# Searching among crystals that contain gallium for a prescribed effective hole mass

Which of 13 crystals that contain gallium has an effective hole mass of 3.03 mₑ, within 0.05 mₑ, is examined here with LDA in GPAW, the effective hole mass being calculated for one candidate at a time. The geometries used here had been obtained beforehand by relaxation with r2SCAN. The band gap of each candidate, known from earlier calculations, is listed in the following table.

| candidate | structure | band gap (eV) |
|---|---|---|
| Al5GaAs6 | Pmm2 | 1.34 |
| Al4Ga2As3P3 | Pm | 1.20 |
| LuAl2GaO6 | R3 | 3.92 |
| Ga2HgSe4 | I-4 | 0.85 |
| YGaO3 | P6_3/mmc | 2.53 |
| AlGa3SbP3 | Pmm2 | 0.64 |
| AlGaIn2S6 | P1 | 1.25 |
| Ga6In2SbAsP6 | P1 | 0.51 |
| AlGaInP3 | Cm | 1.42 |
| Al5GaAs5P | Cm | 1.30 |
| YGaO3 | Pnma | 3.89 |
| AlGa5N6 | R3 | 2.41 |
| GaBiO3 | I4/mcm | 1.26 |

The choice of candidates was guided by earlier results for crystals that contain gallium, according to which those with a larger band gap mostly show a larger effective hole mass. A value of 0.23 mₑ is found for the first candidate, Al4Ga2As3P3. The result lies below the target. Accordingly, LuAl2GaO6, whose band gap of 3.92 eV is larger, is calculated next and gives 3.01 mₑ. The target of 3.03 mₑ is reached within the tolerance, and the search was completed after two runs with this crystal.